### Identifying, among crystals that contain carbon, a crystal of given formation energy

Among 11 crystals that contain carbon, one with a formation energy of -1.631 eV/atom to within 0.030 eV/atom is sought. Candidates are calculated one after another, using PET-OMat-S in UPET. The table below lists the mean nearest-neighbour distance of each candidate, taken from earlier calculations.

```
candidate,structure,mean nearest-neighbour distance (Å)
Ta2CN,Imm2,2.235
Hf2TaC3,I4/mmm,2.265
Zr2NbMoC4,R3m,2.267
TaVWC2,R3m,2.121
Cr2GeC,P6_3/mmc,2.137
Zr6AlSiC4,P-6m2,2.404
Ta4NbMo3C6,Pm,2.161
LiCuB2C2,P-3m1,1.858
ErNi2B2C,I4/mmm,1.851
Pd4C,Pm-3m,2.232
Zr2Hf2CN3,R3m,2.276
```

Earlier results show that for crystals that contain carbon the formation energy is mostly lower when the mean nearest-neighbour distance is larger. The choice of candidates follows this trend.

1. ErNi2B2C is calculated first. Its formation energy is -0.542 eV/atom.
2. The result is too high. The next candidate therefore has a larger mean nearest-neighbour distance: Pd4C, at 2.232 Å, which gives 0.223 eV/atom.
3. The result for Pd4C moved away from the target, contrary to the rule of thumb, so the mean nearest-neighbour distance alone does not determine the outcome. The search continues. Since the value exceeds the target, the search moves to a larger mean nearest-neighbour distance and takes Zr2Hf2CN3 (2.276 Å). Its result is -1.632 eV/atom.

The result agrees with the target of -1.631 eV/atom within the tolerance, and this crystal is therefore the one that was sought.